Task: find the strain along [0001] under uniaxial stress at which AlBAsN (R3m) has a volume per atom of 11.84 Å³ (tolerance 0.01 Å³). Method: PET-OMAD-S+D3(BJ), in UPET. Only the settings -3, -2, -1 and 0 % are available for calculation.

First run, at −2 %: 11.93 Å³.

It is known that stretching a crystal usually gives it more volume. With the value too high, the search moves to −3 %, which gives 11.84 Å³. This is close enough to the target, and the search ends here after two runs.